For Zr3Al (Cu3Au type), the pressure that gives a product of resistivity and mean free path of 14.051 ×10⁻¹⁶ Ω m², within 0.040 ×10⁻¹⁶ Ω m², is sought with PBEsol calculations in the unnamed code. Only the settings 0, 2, 4, 6 and 8 GPa are available for runs.

Starting at 0 GPa gives 14.512 ×10⁻¹⁶ Ω m². The first run used the extreme setting and gave a value that is too high, so only settings on one side remain. The next is 4 GPa, which gives 14.074 ×10⁻¹⁶ Ω m². This is within tolerance of the target, 14.051 ×10⁻¹⁶ Ω m², and the search ends after two runs.